We want the mean nearest-neighbour distance of WSi2 (P6_222) to be 2.5930 Å, give or take 0.0020 Å. The setting we change is the biaxial strain in the (10-10) plane. Each run is an r2SCAN calculation in GPAW. Pick from 0, +0.75, +1.5 and +2.25 %. Those are the only settings we can run.

We start at 0 %. The result is 2.5663 Å.

With the value too low, we look to what we know: stretching a crystal usually moves its atoms apart. This points to +0.75 %, which gives 2.5802 Å.

Draw a straight line through the last two results. It hits the target near +1.44 %. We run at +1.5 %, the closest setting we have, and get 2.5929 Å.

That is within the tolerance, so the search stops here.